**The effective hole mass across crystals of space group Immm: finding a match to a target**

Using r2SCAN in the unnamed code, we calculate the effective hole mass of 13 crystals of space group Immm one at a time until one comes to 1.03 mₑ, within 0.08 mₑ. From earlier calculations, the candidates have these values of band gap:

| candidate | band gap (eV) |
|---|---|
| Li9Bi2Sb | 0.9 |
| Sc4AlN5 | 0.6 |
| Sc4GaN5 | 0.8 |
| Sc4InN5 | 1.0 |
| Y2TaN3O | 0.6 |
| NaLiCu2Se2 | 1.2 |
| Ba3SrO8 | 2.9 |
| Hf3SnO8 | 3.4 |
| Lu2TaN3O | 0.6 |
| SrCa2O3 | 3.4 |
| HfTi3O8 | 2.4 |
| Si3GeO8 | 4.9 |
| YSc4N5 | 0.4 |

We choose with a rule drawn from earlier results for crystals of space group Immm: a larger band gap mostly means a larger effective hole mass. We calculate SrCa2O3 first and obtain 1.25 mₑ. The value exceeds the target, so we turn to a crystal with a smaller band gap. For Ba3SrO8, at 2.9 eV, the result is 2.85 mₑ. This is a step in the wrong direction: Ba3SrO8 departs from the target despite the rule of thumb. So the band gap does not decide everything, and we carry on. To bring the value down, we pick YSc4N5, whose band gap of 0.4 eV is smaller. This yields 0.36 mₑ. A straight line through the last two results puts the target at a band gap of about 1.1 eV. Of the candidates left, NaLiCu2Se2 comes nearest (1.2 eV), and it gives 1.05 mₑ. So this crystal is the answer, matching 1.03 mₑ closely enough.